At which biaxial strain in the (001) plane does the mean nearest-neighbour distance of V6PtSi (Pm-3) come to 2.383 Å, within 0.001 Å? Calculations with PBE, performed in VASP, are used to answer this. Calculations are available only at the following settings: -2.25, -1.5, -0.75 and 0 %.

The search begins at -1.5 %, which gives 2.393 Å. With the result too high, the next setting is chosen on the side indicated by physics: stretching a crystal usually moves its atoms apart. The run at -2.25 % returns 2.383 Å. The result is close enough to the target, and the search stops after two runs.